Screening films that contain germanium by ionisation energy

I looked for one of 10 films that contain germanium with an ionisation energy of 4.723 eV within 0.100 eV, calculating the candidates one by one with LDA in GPAW. The structures had already been relaxed with PBE before any of these calculations.

Earlier calculations already give us the band gap for every candidate, listed here:

```
candidate            crystal structure                    film  band gap (eV)
SiGe(010)                         Amm2         9.9 Å, H-capped           0.92
Si3GeSn2C4(11-20)                 P3m1                   3.4 Å           0.83
GeSn(110)                  zinc blende        11.0 Å, H-capped           0.20
MgGeO3(0001)                       R-3                   9.3 Å           3.53
GeSnTeS(11-20)                     R3m                   6.3 Å           0.59
HfGeO4(100)                      I-4m2                   7.7 Å           2.50
Sr3Cd3Ge3Te8S4(100)                  –  13 Å, S at the surface           0.72
GeSnO4(110)                     I4_1md                   9.4 Å           1.38
SiGe2Pb(100)                    Pmn2_1                   8.4 Å           0.20
BeGeAsP(11-20)                     R3m                   7.6 Å           0.30
```

For films that contain germanium, previous results suggest that where the band gap is larger, the ionisation energy is mostly higher too. I let that guide the search.

1. The search began with Sr3Cd3Ge3Te8S4(100), giving 5.574 eV.
2. That is too high, so the next candidate had a smaller band gap: SiGe2Pb(100), at 0.20 eV. It gave 4.771 eV.

So this is the crystal in question, and the search ended after two runs.